## Finding the pressure that gives Sc4S3O3 (P2/m) a chosen mean nearest-neighbour distance

The question is: what pressure brings the mean nearest-neighbour distance of Sc4S3O3 (P2/m) to 2.209 Å, to within 0.002 Å? The calculations use r2SCAN in VASP. For this question, the set of allowed settings is fixed: 0, 4, 8 and 12 GPa.

Run 1 is at 4 GPa and gives 2.235 Å. The next run uses 12 GPa and gives 2.208 Å. This choice follows from two facts: the value so far is too high, and pressure usually brings the atoms closer together. This result is within the tolerance, and the search ends after two runs.